Locating a wanted defect formation energy among point defects in crystals that contain silver

The question addressed here is which of 15 point defects in crystals that contain silver has a defect formation energy of 0.989 eV, within 0.200 eV. The defect formation energy is calculated with PBEsol in VASP for one candidate at a time.

For each of the candidates, the maximum shift of a host atom is known from previous calculations, as summarised in the table that follows.

```
candidate    crystal structure                                                             defect  max. shift of a host atom (Å)
Al5Ag2                    R-3m                                   N interstitial, cell of 29 atoms                          0.211
Ag3As                   P6_3cm                                       As vacancy, cell of 23 atoms                          0.575
Al5Ag3                    Amm2                         Al vacancy (site 1 of 4), cell of 31 atoms                          0.086
ZnAg3               Cu3Au type                                       Zn vacancy, cell of 31 atoms                          0.019
Cs2ScAgCl6               Fm-3m                                       Cl vacancy, cell of 29 atoms                          1.287
Al3Cu3AgPt5               P2/m  Ag-on-Cu antisite (next to 2 Ag, 4 Al and 6 Pt), cell of 24 atoms                          0.133
AgHF2                     R-3m                                        F vacancy, cell of 31 atoms                          0.569
AgAuF4                  I4/mcm                                        F vacancy, cell of 23 atoms                          0.185
Al3CuAg                   P3m1                                Cu-on-Ag antisite, cell of 30 atoms                          0.119
Ag3O4                   P2_1/c                         Ag vacancy (site 2 of 2), cell of 27 atoms                          0.320
InAgTeS                    R3m                                 Ag-on-S antisite, cell of 28 atoms                          0.152
Eu2CuAgP2                P-6m2                                       Cu vacancy, cell of 23 atoms                          0.077
In4CuAg                   I422                                       In vacancy, cell of 23 atoms                          0.312
Al3Cu2Ag                  P2/m                                       Ag vacancy, cell of 35 atoms                          0.110
Cu3Ag2Se4                P-43m                         Ag vacancy (site 2 of 2), cell of 35 atoms                          0.289
```

The choice of candidates is guided by earlier results for point defects in crystals that contain silver, in which the defect formation energy is mostly higher where the maximum shift of a host atom is larger. For the first candidate, the Ag-on-S antisite in InAgTeS, the result is 1.567 eV. Because the value exceeds the target, the Zn vacancy in ZnAg3 is tried next, since its maximum shift of a host atom of 0.019 Å is smaller. It returns 0.852 eV. With this result, the crystal in question is identified as the one that was sought, after two runs in total.